**Matching a target minimum direct gap within a set of crystals with the half-Heusler structure**

We search 9 crystals with the half-Heusler structure for a crystal with a minimum direct gap of 1.85 eV, accepting deviations up to 0.04 eV. Each candidate is calculated separately with TPSS in VASP 6.6.1. To guide the search, we use the mean atomic mass, which is known for each candidate and is shown below.

| candidate | mean atomic mass (u) |
|---|---|
| TaRuSb | 134.59 |
| TiPtGe | 105.19 |
| TaFeSb | 119.52 |
| VFeSb | 76.18 |
| LiZnSb | 64.69 |
| LiZnAs | 49.08 |
| NbFeSb | 90.17 |
| LiZnN | 28.78 |
| NbRuSb | 105.25 |

The choice of candidate follows a trend seen in earlier results for crystals with the half-Heusler structure: where the mean atomic mass is higher, the minimum direct gap is mostly larger as well.

The first candidate is VFeSb, for which the minimum direct gap comes out as 1.11 eV.

Since the result lies below the target, we turn to a crystal with a higher mean atomic mass, namely TaFeSb at 119.52 u. It gives 1.57 eV.

The result is below the target, so we continue with TaRuSb, a candidate with a higher mean atomic mass (134.59 u), and obtain 1.86 eV.

Since the value falls inside the tolerance, the search ends here with this crystal as the one sought.